This search covers 15 crystals that contain scandium. We seek a minimum direct gap of 1.127 eV within 0.200 eV. Each candidate is calculated in turn with PBE in VASP 6.6.1.

For each candidate, the mean nearest-neighbour distance is known from earlier calculations. The values are as follows.

```
candidate	structure	mean nearest-neighbour distance (Å)
ScTaO4	I-4m2	2.01
LuScTa2O8	I-4	1.96
LaScB2O6	R-3	1.57
Sc3C2I	P-3m1	2.44
Y2Sc3AlN6	Cm	2.21
YSc3In2N6	Cm	2.26
LuScSi2O7	C2	1.74
ScAuF4	R-3m	2.19
CsScHf2O6	P4/mmm	2.20
Sc2Se3	Pnma	2.76
Li2Sc2SiGe3O12	P1	1.79
YSc2Al2N5	R-3m	2.19
ScSbO4	Cmmm	2.02
YSc2Al3O9	Cmmm	1.93
YSc2InN4	I4/mmm	2.33
```

In earlier results for crystals that contain scandium, a smaller minimum direct gap mostly comes with a larger mean nearest-neighbour distance. Candidates are chosen with this in mind.

The first candidate is Sc3C2I. Its minimum direct gap comes out at 0.638 eV. Below the target, the search moves to a smaller mean nearest-neighbour distance and takes YSc2InN4 (2.33 Å). This gives 0.700 eV. By a straight line through the last two points, the target lies near a mean nearest-neighbour distance of 1.57 Å. We take LaScB2O6, with 1.57 Å, and obtain 4.638 eV. A linear estimate from the last two results points to a mean nearest-neighbour distance near 2.25 Å. The closest remaining candidate is YSc3In2N6 (2.26 Å). Its result is 1.021 eV. This is the crystal sought. In total, four runs were made.